I wanted to find, among 12 crystals that contain lithium, one with a band gap of 9.1 eV give or take 0.2 eV. Each candidate was calculated in turn with WC in ABINIT 10.8.3. The structures were relaxed beforehand with PBEsol, not with the method used for these values. The mean atomic mass is already known for every candidate, as listed below.

```
candidate             structure  mean atomic mass (u)
NaLiGa2Te4              P-42_1m                    85
Li6MgCl8                  Fm-3m                    23
LiIn2Pt                 Heusler                   108
LiF                   rock salt                    13
LiZnN              half-Heusler                    29
Li3Hf2Ir3B                  R3m                   107
LiPbBr3        cubic perovskite                    91
NaLiAg2Cl4                 Pmm2                    48
LiCNO                       R3m                    12
Li4TiO4                    Cmcm                    16
Li4TaNb2BiO12                R3                    40
LiInW2O8                     P2                    51
```

Among crystals that contain lithium, a higher mean atomic mass has mostly gone with a smaller band gap in earlier results. I relied on that when picking candidates.

1. First I calculated NaLiAg2Cl4 and got 1.9 eV.
2. The value is too low, so LiF is tried next for its lower mean atomic mass of 13 u. It gives 9.1 eV.

LiF comes out at 9.1 eV, on target. In total I needed two runs.